Here we search 13 crystals that contain gallium for one whose minimum direct gap comes to 3.264 eV within 0.100 eV. Calculations with PW91 in FLEUR MaX-R8.1 are run for one candidate at a time. The structures themselves come from an earlier relaxation with PBE, not from the method used for the properties.

Here are the candidates with their mean atomic mass, which is known in advance.

| candidate | structure | mean atomic mass (u) |
|---|---|---|
| Sc7GaN8 | P2/m | 31.03 |
| GaAl3N4 | P-43m | 25.84 |
| ScAl2GaN4 | Cm | 28.08 |
| GaAgTe2 | I-42d | 108.20 |
| GaAgSe2 | I-42d | 83.88 |
| BaLaGaO4 | I4mm | 58.57 |
| YScGaN3 | P3m1 | 40.93 |
| GaAlN2 | Pmn2_1 | 31.18 |
| Ga4As3P | I-42m | 66.83 |
| Sc5Ga2N7 | R-3m | 33.02 |
| CaGaSnH | P3m1 | 57.38 |
| YGa2B3N6 | P3m1 | 28.74 |
| AlGa2AsP2 | P3m1 | 50.55 |

For crystals that contain gallium, earlier results show that the mean atomic mass and the minimum direct gap mostly move in opposite directions, so that a higher mean atomic mass goes with a smaller minimum direct gap. We used this trend to pick the next candidate.

1. The calculation for AlGa2AsP2, the first candidate, gives 1.133 eV.
2. That lies below the target, so we move to GaAl3N4, which has a lower mean atomic mass of 25.84 u. The calculation gives 3.328 eV.

With this result the crystal meets the requirement, and the search stops.